Task: find which of 8 films with (110) faces has an electron affinity of 1.7 eV, within 0.1 eV. Electron affinity is calculated one candidate at a time with LDA in Quantum ESPRESSO. Crystal structures were relaxed beforehand with PBEsol.

Earlier calculations give the band gap for each candidate:

<table>
<tr><th>candidate</th><th>crystal structure</th><th>film</th><th>band gap (eV)</th></tr>
<tr><td>NaBr(110)</td><td>rock salt</td><td>12.6 Å</td><td>3.448</td></tr>
<tr><td>CsCl(110)</td><td>rock salt</td><td>12.2 Å</td><td>4.073</td></tr>
<tr><td>LiI(110)</td><td>rock salt</td><td>6.3 Å</td><td>3.091</td></tr>
<tr><td>ZnS(110)</td><td>–</td><td>10 Å, S at the surface</td><td>2.274</td></tr>
<tr><td>AlAgSe2(110)</td><td>I-42d</td><td>10.4 Å</td><td>1.582</td></tr>
<tr><td>InAs(110)</td><td>zinc blende</td><td>12.9 Å</td><td>0.449</td></tr>
<tr><td>In2SbAs(110)</td><td>–</td><td>9 Å, Sb at the surface</td><td>0.502</td></tr>
<tr><td>In2AsP(110)</td><td>–</td><td>9 Å, P at the surface</td><td>0.792</td></tr>
</table>

For films with (110) faces, earlier results link a larger band gap to a smaller electron affinity in most cases. This trend guides which candidate comes next.

Starting with LiI(110), the calculated electron affinity is 2.6 eV.

The value is too high. CsCl(110), whose band gap is larger at 4.073 eV, gives 1.7 eV.

With this result inside the tolerance, this crystal is the answer. The search ends.